Which of 13 crystals that contain scandium has a density of states near the Fermi level of 2.008 states/eV per atom, within 0.030 states/eV per atom? We calculate the density of states near the Fermi level for one candidate at a time with PBE in CP2K 2026.2. From earlier calculations, the mean nearest-neighbour distance of every candidate is already known:

```
candidate	structure	mean nearest-neighbour distance (Å)
ScIrSi3	I4mm	2.45
ScVMo2	P2/m	2.68
Sc2Cu3Ru3C2	Pmmm	2.17
ScHf2Nb	Pmm2	3.06
ScHf	Cmmm	3.12
ScC	rock salt	2.34
MgSc2V2Cd	Cmmm	2.78
KScCuO3	Imm2	2.01
ScAlAs2	R-3m	2.68
Sc2Ga2SbAsP2	Pmm2	2.52
ScCu	CsCl type	2.82
ScHfH4	R-3m	2.02
ScZrH4	R-3m	2.06
```

The search draws on earlier results for crystals that contain scandium, which show that a larger mean nearest-neighbour distance mostly comes with a higher density of states near the Fermi level.

We start with Sc2Cu3Ru3C2, which gives 0.411 states/eV per atom.

To bring the result up toward the target, we choose a larger mean nearest-neighbour distance: ScHf with 3.12 Å, giving 2.011 states/eV per atom.

That identifies the crystal in question, which ends the search after two runs.